**How to search crystals of three elements for a target maximum zone-centre phonon frequency without LO shift**

The task is to pick, from 15 crystals of three elements, a crystal whose maximum zone-centre phonon frequency without LO shift is 395.29 cm⁻¹, give or take 20.00 cm⁻¹. Each candidate is calculated in turn with vdW-DF-cx, using SIESTA 5.4.2.

The table below lists the volume per atom of each candidate, known from earlier calculations.

```json
[
  {"candidate": "KPbCl3", "structure": "cubic perovskite", "volume per atom (Å³)": 34.7},
  {"candidate": "Cs3BrCl2", "structure": "Immm", "volume per atom (Å³)": 43.7},
  {"candidate": "CaSiF6", "structure": "Fm-3m", "volume per atom (Å³)": 15.6},
  {"candidate": "TaAgS3", "structure": "R3c", "volume per atom (Å³)": 19.8},
  {"candidate": "GaTlSb2", "structure": "P-4m2", "volume per atom (Å³)": 33.6},
  {"candidate": "CaZnTe2", "structure": "R-3m", "volume per atom (Å³)": 27.8},
  {"candidate": "NaAlSi", "structure": "P4/nmm", "volume per atom (Å³)": 20.9},
  {"candidate": "Zn2BrN", "structure": "P3m1", "volume per atom (Å³)": 17.7},
  {"candidate": "TaBiO4", "structure": "Cmmm", "volume per atom (Å³)": 14.4},
  {"candidate": "ZnAl2S4", "structure": "spinel", "volume per atom (Å³)": 18.2},
  {"candidate": "Li2CuAs", "structure": "Heusler", "volume per atom (Å³)": 13.5},
  {"candidate": "KMgCl3", "structure": "cubic perovskite", "volume per atom (Å³)": 25.0},
  {"candidate": "ZnGeN2", "structure": "P3m1", "volume per atom (Å³)": 11.8},
  {"candidate": "Sc2AlN3", "structure": "I-4m2", "volume per atom (Å³)": 13.1},
  {"candidate": "TaSbO5", "structure": "Pmma", "volume per atom (Å³)": 14.2}
]
```

Earlier calculations on crystals of three elements show a trend that guides our choice: crystals of this kind with a larger volume per atom mostly have a lower maximum zone-centre phonon frequency without LO shift.

First we take KPbCl3, for which the maximum zone-centre phonon frequency without LO shift is 186.55 cm⁻¹. Since the value is too low, a crystal with a smaller volume per atom is chosen next. This is KMgCl3, with 25.0 Å³, and it gives 308.79 cm⁻¹. A straight line through the last two results puts the target at a volume per atom of about 18.1 Å³. Of the candidates left, ZnAl2S4 comes nearest, with 18.2 Å³, and it gives 448.71 cm⁻¹. A linear estimate from the last two results suggests a volume per atom of about 20.8 Å³. Among the crystals still left, NaAlSi is nearest, at 20.9 Å³. Its result is 398.46 cm⁻¹. Because this result is within the tolerance, this crystal is the one we were looking for.